Find the biaxial strain in the (001) plane for which the volume per atom of Si3SnO8 (C2) equals 16.6 Å³, within 0.1 Å³. The calculations use PET-OMat-S and run in UPET 0.3.1. The allowed settings are -2, -1, 0, +1 and +2 %. We cannot run a calculation at any other setting.

At 0 %, the first calculation gives 16.3 Å³. The value so far is too low. We know that stretching a crystal usually gives it more volume. So the next setting is +2 %, on the side this points to. It gives 16.9 Å³. Draw a straight line through the last two results. It meets the target near +1.0 %. We run at +1 %, the closest setting. The result is 16.6 Å³. This meets the target of 16.6 Å³ within the tolerance. The search took three runs.